I wanted to find the biaxial strain in the (001) plane at which CaTa3Pb2O9 (P4/mmm) has a volume per atom of 13.03 Å³, give or take 0.01 Å³, and used PBEsol in VASP 6.6.1 to get there. My runs are limited to -0.5, 0, +0.5 and +1 %, with nothing in between.

My first run was at +0.5 %, which gives 13.12 Å³. The result so far is too high, and stretching a crystal usually gives it more volume. That points to -0.5 %, and the run there gave 12.93 Å³. Fitting a straight line to the last two points puts the target near +0.03 %, so I ran the closest available setting, 0 %, and got 13.03 Å³. 0 % meets the target with 13.03 Å³, so I stopped there after three runs.

For reference, this is the full list of runs, in the order they were done.

| strain (%) | volume per atom (Å³) |
|---|---|
| 0.5 | 13.12 |
| -0.5 | 12.93 |
| 0 | 13.03 |